# Screening of crystals of three elements for formation energy

Which of 13 crystals of three elements has a formation energy of −0.851 eV/atom, within 0.100 eV/atom? The formation energy is calculated for one candidate at a time with PBEsol in Quantum ESPRESSO 7.5. For each candidate, the mean nearest-neighbour distance from earlier calculations is as follows.

```
candidate  structure  mean nearest-neighbour distance (Å)
NiPdSi2       Pmc2_1                               2.3253
Ti2GeO6           C2                               1.7715
Zr4VC5          R-3m                               2.2691
YNbO4           P2/c                               1.9673
In4CuAg         I422                               2.8173
YFe2Si2       I4/mmm                               2.4020
Al3Si6N11       P4bm                               1.7560
TiIrSi         P-62m                               2.4835
TaNb3Sb4          C2                               2.7736
Cu2HgBr4       I-42m                               2.4524
HfTi5N6         C2/m                               2.0886
ZrPb4O6         R-3c                               2.2617
Al2Ni2Cu      I4/mmm                               2.4366
```

For crystals of three elements, earlier results indicate that the formation energy mostly rises with the mean nearest-neighbour distance: a larger mean nearest-neighbour distance usually means a higher formation energy. This informs the selection. Calculation begins with Cu2HgBr4, whose formation energy is −0.452 eV/atom. Too high, so the search turns to a smaller mean nearest-neighbour distance, choosing NiPdSi2 (2.3253 Å), which gives −0.585 eV/atom. A straight line through the last two results puts the target at a mean nearest-neighbour distance of about 2.0711 Å. Of those left, HfTi5N6 comes nearest (2.0886 Å) and gives −1.940 eV/atom. From the last two results, a linear estimate gives a mean nearest-neighbour distance of about 2.2788 Å. The closest candidate left is Zr4VC5 (2.2691 Å), which gives −0.789 eV/atom. The search ends here, as this crystal fulfils the requirement.